## Finding the biaxial strain in the (010) plane that gives CdTiO3 (Pna2_1) the volume per atom we want

Our goal here is a volume per atom of 10.781 Å³ for CdTiO3 (Pna2_1), within 0.010 Å³. We vary the biaxial strain in the (010) plane and calculate each setting with PBEsol in VASP. The runs are limited to -2.25, -1.5, -0.75 and 0 %, and nothing in between.

The first run, at 0 %, gives 10.979 Å³. Right now we are too high. Here the physics helps: stretching a crystal usually gives it more volume. That points us to -0.75 %, which gives 10.883 Å³. We take a linear estimate through the last two runs: about -1.55 %. The nearest available setting, -1.5 %, gives 10.786 Å³. This one lands close enough to 10.781 Å³, inside the tolerance, and the search ends.